Which of 10 crystals that contain lead has a Young's modulus of 228.39 GPa, within 8.00 GPa? The Young's modulus is calculated with PET-MAD-S 1.6 in UPET, one candidate at a time.

Earlier calculations provide the mean nearest-neighbour distance for every candidate, as listed in the table.

```
candidate,structure,mean nearest-neighbour distance (Å)
Si4GePbN8,R3m,1.88
MgPbS2,P4/mmm,2.84
Si6Ge4SnPbC4,Pm,2.07
Si4GeSnPbC5,Pm,1.97
Cd2PbTe2Se,Cm,2.78
Ge2PbS3,P-3m1,2.77
Sn3PbSeS3,P4/mmm,2.96
SnPb6S7,R-3m,2.98
LiPbP,P4_2/mmc,2.55
RbPbIBrCl,Pmmm,3.17
```

Since earlier results for crystals that contain lead show that those with a larger mean nearest-neighbour distance mostly have a lower Young's modulus, the mean nearest-neighbour distance of each candidate offered a guide to where its Young's modulus would lie.

The first result is that of Cd2PbTe2Se: 31.46 GPa.

This is too low, so a crystal with a smaller mean nearest-neighbour distance is next: Si6Ge4SnPbC4, whose mean nearest-neighbour distance is 2.07 Å. It gives 140.37 GPa.

With the value too low, a candidate with a smaller mean nearest-neighbour distance follows. Si4GePbN8, whose mean nearest-neighbour distance is 1.88 Å, gives 439.12 GPa.

According to a straight line through the last two results, a mean nearest-neighbour distance of about 2.01 Å should meet the target. The closest of the remaining crystals is Si4GeSnPbC5, with 1.97 Å, which gives 231.88 GPa.

This crystal is the one that was looked for, and the search ends after four runs.